# Dependence of the band gap of WSe2 (P6_3/mmc) on pressure

We determine the pressure at which the band gap of WSe2 (P6_3/mmc) reaches 0.88 eV, within 0.02 eV, using r2SCAN calculations in VASP 6.6.1. The geometries entering these calculations had been relaxed with rev-vdW-DF2. Calculations are available only at 0, 2, 4 and 6 GPa.

The calculation at 0 GPa, the starting point, gives 1.11 eV.

Because the first run, at the end of the range, produced a value above the target, the search continued on the only side left. The run at 2 GPa gave 0.97 eV.

Drawing a straight line through the last two results gives about 3.3 GPa for the target. At 4 GPa, the nearest setting available, the result is 0.88 eV.

The result meets the target of 0.88 eV within the tolerance, ending the search after three runs.